Goal: find among 12 crystals of space group P3m1 that contain carbon one with a transverse speed of sound of 2.53 km/s within 0.08 km/s. Candidates are calculated one after another using PET-OMAD-S in UPET. Known volumes per atom from earlier calculations, listed by candidate:

| candidate | volume per atom (Å³) |
|---|---|
| NbMo2CN2 | 10.3 |
| Nb2VCN2 | 10.0 |
| AlWCN | 11.7 |
| HfGeSnC | 19.2 |
| VWSi2C4 | 11.1 |
| Ge9Sn4C3 | 20.8 |
| HfNb3Si2C6 | 13.1 |
| V3Al2WC2 | 12.1 |
| TiTaSi2C4 | 11.9 |
| Zr2NbCN2 | 11.6 |
| Zr2MoC2N | 11.5 |
| ZrNb3Al2C2 | 14.9 |

For crystals of space group P3m1 that contain carbon, earlier results link volume per atom and transverse speed of sound. A larger volume per atom mostly means a lower transverse speed of sound. The next candidate is chosen on that basis.

Starting candidate: VWSi2C4, with 3.47 km/s. The result is above the target. ZrNb3Al2C2 has a larger volume per atom (14.9 Å³) and is tried next. It gives 4.02 km/s. The result for ZrNb3Al2C2 moved away from the target, against the rule of thumb. The volume per atom is not all that counts. The search goes on. Since the result is too high, I moved to Ge9Sn4C3, whose volume per atom is larger at 20.8 Å³. The result is 2.50 km/s. The target was 2.53 km/s. This crystal meets it. No further candidates are needed.